Here, 9 crystals that contain zinc are candidates. One of them should have a volume per atom of 19.7 Å³, within 0.4 Å³. The candidates are calculated one by one with LDA, using VASP. The mean atomic mass is already known for each candidate. It is listed below.

| candidate | mean atomic mass (u) |
|---|---|
| LiZn (Fd-3m) | 36.2 |
| Zn3CdSe4 (P-43m) | 78.1 |
| MgZn3 (P-6m2) | 55.1 |
| ZnPb2N2 (P-3m1) | 101.6 |
| ZnSe (I-4m2) | 72.2 |
| ZnSn3 (Fm-3m) | 105.4 |
| ZnAu (CsCl type) | 131.2 |
| LiZn3 (Fm-3m) | 50.8 |
| Zn3CdS4 (P-43m) | 54.6 |

For crystals that contain zinc, earlier results indicate that mean atomic mass and volume per atom mostly rise together. The candidates are chosen with this in mind. For Zn3CdSe4, taken first, a volume per atom of 23.0 Å³ is found. The value is too high. The next candidate, Zn3CdS4, has a lower mean atomic mass (54.6 u). For it, 19.9 Å³ is obtained. The target of 19.7 Å³ is met by this crystal. The search stops here.